At what biaxial strain in the (0001) plane does the maximum zone-centre phonon frequency without LO shift of AlIn2Sb2As (P3m1) come to 339.4 cm⁻¹, to within 0.5 cm⁻¹? I looked for it with PBEsol, run in GPAW. At the moment the only settings I can compute are -1.2, 0, +1.2 and +2.4 %.

The first run, at 0 %, gives 343.3 cm⁻¹. This is too high. I needed a second point to see the direction. At +1.2 % I get 340.4 cm⁻¹. Still short of the target, though in the right direction. At +2.4 % the result is 337.8 cm⁻¹. The target of 339.4 cm⁻¹ lies between the results for +1.2 % and +2.4 %. These two are neighbouring settings. Neither result is within the tolerance. The closer one is +1.2 %, with 340.4 cm⁻¹. A straight line between the two results would reach the target at about +1.7 %.